We want to find the biaxial strain in the plane normal to [001] at which the pressure of BP (zinc blende) reaches 5.7 GPa, within 0.6 GPa. We answer this with calculations using r2SCAN in the unnamed code. Only the following settings are possible for the runs: -3, -2.5, -1.5, -1 and -0.5 %.

The first result, at -3 %, is 9.0 GPa. It is known that stretching a crystal lowers the pressure in it. The current value is too high, so the next setting was -2.5 %. This run gave 7.4 GPa. From the last two runs, a straight line puts the target near -1.97 %. We use -1.5 %, which is nearest. This gives 4.3 GPa. The search ends without a match. The target is 5.7 GPa. The results for -2.5 % and -1.5 % lie on either side of it, but neither is close enough. The best is -1.5 %, which gave 4.3 GPa. Linear interpolation puts the target at about -1.95 %.